In this example we had 12 crystals that contain ruthenium and wanted to find one with a bulk modulus of 214.65 GPa, within 3.00 GPa. We calculated the bulk modulus with MACE-MPA-0 in MACE 0.3.16, one candidate at a time.

For each candidate, the formation energy was available from earlier calculations, and we gathered these values into the table below.

| candidate | formation energy (eV/atom) |
|---|---|
| FeCoRuSi (F-43m) | -0.3232 |
| LaGdRu4Si4 (Cmmm) | -0.9026 |
| Pd3Ru3Si2Ge (P-6) | -0.4065 |
| Ta3Ru2W (P4/mmm) | -0.2959 |
| NbCo2Ru (P4/mmm) | -0.1321 |
| FeRuP (Amm2) | -0.4167 |
| Co4PdPt2Ru (P2/m) | 0.0649 |
| Mn3In2Ru3C2 (P4mm) | 0.0210 |
| Ba2NbRuO6 (P4/mmm) | -2.4544 |
| Co2PtRuSi8 (Pmmm) | -0.4292 |
| Co2NiRu2Si10 (Cm) | -0.4044 |
| TaNbCo5Ru (Pmm2) | -0.1774 |

From earlier results we knew that, for crystals that contain ruthenium, the bulk modulus mostly rose with the formation energy. So when we needed a higher bulk modulus, we looked at candidates with a higher formation energy.

1. We began with Ba2NbRuO6 and obtained a bulk modulus of 155.02 GPa.
2. Since the value was too low, the next candidate needed a higher formation energy. We took LaGdRu4Si4 (-0.9026 eV/atom), which gave 125.68 GPa.
3. The calculation for LaGdRu4Si4 moved away from the target. This went against the rule of thumb, so the formation energy did not tell the whole story. The search continued. We were below the target. Following the rule of thumb, we tried Co4PdPt2Ru, whose formation energy of 0.0649 eV/atom is higher. The result was 215.21 GPa.

Since this matched the target of 214.65 GPa closely enough, we had found the crystal we wanted.